# Minimum direct gap as a selection criterion for crystals that contain silicon

The aim is to identify which of 9 crystals that contain silicon has a minimum direct gap of 0.8 eV, within 0.2 eV. The minimum direct gap is calculated for one candidate at a time, using MS0 in VASP.

The known values of mean atomic mass for the candidates are given below.

| candidate | structure | mean atomic mass (u) |
|---|---|---|
| GeSiC2 | P3m1 | 31.18 |
| CrSi2 | P6_222 | 36.06 |
| SiO2 | P2_1 | 20.03 |
| SiGe | zinc blende | 50.36 |
| Ca2SiGeO6 | Fm-3m | 27.69 |
| Sr2SiGeO6 | Fm-3m | 37.19 |
| Ba2SiGeO6 | Fm-3m | 47.14 |
| TiSiO4 | I-4m2 | 23.32 |
| SiO2 | rutile | 20.03 |

The selection of candidates is guided by earlier results for crystals that contain silicon, in which a higher mean atomic mass mostly goes with a smaller minimum direct gap.

1. The first candidate is TiSiO4, whose minimum direct gap comes out as 3.0 eV.
2. The value lies above the target. The search therefore moves to Sr2SiGeO6, whose mean atomic mass of 37.19 u is higher, and obtains 1.7 eV.
3. On a linear estimate from the last two results, the target corresponds to a mean atomic mass of about 46.79 u. The candidate nearest to this is Ba2SiGeO6, at 47.14 u, and the calculation gives 0.4 eV.

No candidate remains to be evaluated within the expected interval. The results obtained and the selection rule place the mean atomic mass of the wanted crystal between 37.19 u and 47.14 u, and no untried candidate lies there. The nearest value found was 0.4 eV, for Ba2SiGeO6.